Minimum direct gap of ZnSiO3 (R32) as a function of strain along [11-20] under uniaxial stress

This record follows a search for the strain along [11-20] under uniaxial stress that brings the minimum direct gap of ZnSiO3 (R32) to 5.621 eV, within 0.010 eV. All runs used HSE06@PBE in GPAW. The crystal structures were relaxed beforehand with a different method, PBEsol. Calculations are available only at the following settings: 0, +1.5, +3 and +4.5 %.

The search begins with a run at 0 %. The result is 5.713 eV. The first run was made at an extreme setting, and the result was above the target. Only one side of the range is left to try. With +3 % the value is 5.537 eV. A straight line through the last two runs reaches the target at about +1.6 %. The nearest setting available is +1.5 %, which gives 5.625 eV. The result lies within the tolerance, and no further runs are needed.